**Steering CdI2 (CdI2 type) towards a target minimum direct gap through the number of layers**

Our target is a minimum direct gap of 2.492 eV for CdI2 (CdI2 type), within 0.006 eV, and the setting to vary is the number of layers. Each run is a PBE+D3(BJ) calculation in ABINIT. The choice is limited, as the calculations can be carried out only at 1, 2, 3 and 4 layers.

At 1 layer, the starting point, the result is 2.659 eV. The search began at an extreme setting, and the result came out too high. That leaves settings on one side only. Trying 2 layers next gives 2.531 eV. We are heading the right way but have not gone far enough, so 3 layers comes next. It gives 2.494 eV. That lies within the tolerance, and no further runs are needed.